Using VASP with r2SCAN, we look for the pressure at which the volume per atom of Sc2PCl (Fmmm) comes to 18.382 Å³, to within 0.100 Å³. At settings other than 0, 3, 6 and 9 GPa, no runs can be done.

The search begins at 3 GPa, with a result of 19.429 Å³. The value so far is too high. Since pressure lowers the volume per atom, the next run moves to 6 GPa, which gives 18.649 Å³.

Still short of the target, so the search continues to 9 GPa: 17.991 Å³. Between 6 GPa and 9 GPa lies the target, 18.382 Å³, but neither of these neighbouring settings comes within the tolerance. 6 GPa gives the closest result, 18.649 Å³. Interpolating linearly between the two results gives an estimate of about 7.2 GPa.